The question is which of 12 crystals that contain lanthanum has a volume per atom of 13.16 Å³, within 0.90 Å³. The volume per atom is calculated for one candidate at a time with LDA in VASP 6.6.1. Values of mean atomic mass are known in advance for all candidates and are shown below.

| candidate | structure | mean atomic mass (u) |
|---|---|---|
| LaBi | WC type | 173.9 |
| LaCoO3 | cubic perovskite | 49.2 |
| La3AlAs | Pm-3m | 103.7 |
| LaF3 | P6_3/mmc | 49.0 |
| LaS | CsCl type | 85.5 |
| LaMg | CsCl type | 81.6 |
| CaLa | CsCl type | 89.5 |
| La3AlP | Pm-3m | 94.9 |
| La3Mg | I4/mmm | 110.3 |
| LaAgS2 | R-3m | 77.7 |
| La3AlBi | Pm-3m | 130.5 |
| LaNiC2 | Amm2 | 55.4 |

Among crystals that contain lanthanum, mean atomic mass and volume per atom mostly rise together according to earlier results. This trend was used to pick the next candidate. La3Mg was calculated first and gives 29.82 Å³. The value is too high. A candidate with a lower mean atomic mass, LaCoO3 at 49.2 u, was calculated next and yields 10.35 Å³. Taking the last two results as a straight line, the target corresponds to a mean atomic mass of roughly 58.0 u. LaNiC2 (55.4 u) is the nearest remaining candidate, and 13.18 Å³ is obtained for it. The search therefore stops here, since this is the crystal that was sought.